## Which biaxial strain in the (0001) plane gives GaBO3 (R-3c) the minimum direct gap we want?

Using PBE in ABINIT 10.8.3, we search for the biaxial strain in the (0001) plane at which the minimum direct gap of GaBO3 (R-3c) equals 3.88 eV within 0.05 eV. The settings you can choose from are -3, -1.5, 0, +1.5 and +3 %, and nothing in between can be run.

Starting at 0 %, we obtain 3.78 eV. The value lies below the target, and one run alone does not show the direction. So we also calculate at -3 % and get 4.20 eV. One of the runs at -3 % and 0 % is above the target and the other below, so we go to -1.5 % in between. The result is 4.02 eV. No setting reaches the target. The neighbouring settings -1.5 % and 0 % give results on either side of 3.88 eV, but neither is within the tolerance. The closest is 0 %, with 3.78 eV. A straight line between the two results reaches 3.88 eV at about -0.6 %.